### Finding the pressure at which Al2CO (P-6m2) reaches a chosen density

Calculations with PBEsol in VASP 6.6.1 are used to find out which pressure brings the density of Al2CO (P-6m2) to 3.341 g/cm³, to within 0.008 g/cm³. Calculations can only be carried out at the following settings: 0, 3, 6 and 9 GPa.

At 0 GPa, the first calculation gives 3.241 g/cm³. At this stage the value is too low. Since pressure raises the density, the search moved to 3 GPa, and the calculation there gave 3.294 g/cm³. From the last two runs, a straight line would reach the target near 5.7 GPa. Since the nearest available setting is 6 GPa, the next run uses it and gives 3.345 g/cm³. This result is close enough to the target of 3.341 g/cm³, and the search stops after three runs.